Calculations with r2SCAN+D3(BJ) in the unnamed plane-wave code were made one candidate at a time to find which of 12 aluminium-doped crystals had a maximum gap near the Fermi level of 0.600 eV, with a tolerance of 0.100 eV. Values of the distance to the site's neighbours, known for each candidate from earlier work, are given in the table below.

| candidate | crystal structure | defect | mean distance to neighbours (Å) |
|---|---|---|---|
| Cd4Te3S | Pmm2 | Al-doped, cell of 32 atoms | 2.64 |
| SiGeSn2O8 | Imm2 | Al-doped, cell of 48 atoms | 1.91 |
| YGaO3 | P6_3cm | Al-doped, cell of 30 atoms | 1.90 |
| GaS | P6_3/mmc | Al-doped, cell of 32 atoms | 2.34 |
| Y3Sc4N7 | R3m | Al-doped, cell of 42 atoms | 2.24 |
| CdTe | P3_121 | Al-doped, cell of 24 atoms | 2.71 |
| Cu2ZnSnSe4 | I-4 | Al-doped, cell of 32 atoms | 2.42 |
| SiS2 | Ibam | Al-doped, cell of 48 atoms | 2.24 |
| Zn4BeTe2Se3 | Imm2 | Al-doped, cell of 30 atoms | 2.55 |
| Mg3Zn5O8 | Cm | Al-doped, cell of 32 atoms | 1.79 |
| Te6Br2O11 | Cmcm | Al-doped, cell of 38 atoms | 1.78 |
| Mg2SiSnO6 | R3 | Al-doped, cell of 40 atoms | 1.92 |

In choosing among the candidates, use was made of earlier results for aluminium-doped crystals: those with a larger distance to the site's neighbours had mostly shown a smaller maximum gap near the Fermi level. Starting with Al-doped Te6Br2O11, the calculation gave 2.950 eV. The result exceeded the target, and a candidate with a larger distance to the site's neighbours was chosen, Al-doped GaS at 2.34 Å. This gave 1.888 eV. This was too high, so a crystal with a larger distance to the site's neighbours was taken next: Al-doped Cd4Te3S, whose distance to the site's neighbours was 2.64 Å. It gave 1.091 eV. The value lay above the target. The next candidate therefore had a larger distance to the site's neighbours: Al-doped CdTe, with 2.71 Å, which gave 0.624 eV. With this, the crystal in question had been found, and the search concluded.